## Candidates for a given density from crystals of space group Imm2 that contain nickel

This search covers 15 crystals of space group Imm2 that contain nickel. The target is a density of 5.919 g/cm³, within 0.400 g/cm³. PET-OMat-S calculations in UPET are run for one candidate at a time.

Below, the candidates are listed with their known mean atomic mass.

| candidate | mean atomic mass (u) |
|---|---|
| FeCoNiPt | 92 |
| NiSi2P3 | 35 |
| NiPdPtSi6 | 59 |
| Al2NiCu | 44 |
| Al8Ni2CuAgPt4 | 80 |
| CoNiPdSi6 | 44 |
| FeNi2Pt2 | 113 |
| VNiPd | 72 |
| YZr2Al3Ni3 | 59 |
| CoNiRu | 73 |
| CoNi2Pt2 | 113 |
| CoNiPt | 104 |
| NiPtW | 146 |
| Ni2PdPt2 | 123 |
| NiPtRuSi6 | 58 |

Earlier results indicate a rule for crystals of space group Imm2 that contain nickel. Those with a higher mean atomic mass mostly show a higher density. The search relies on this rule.

The calculation for CoNi2Pt2 comes first. It yields 14.519 g/cm³. The value is above the target. The next candidate needs a lower mean atomic mass. Al2NiCu has 44 u and gives 5.633 g/cm³. The tolerance is met by this crystal. The search took two runs in total.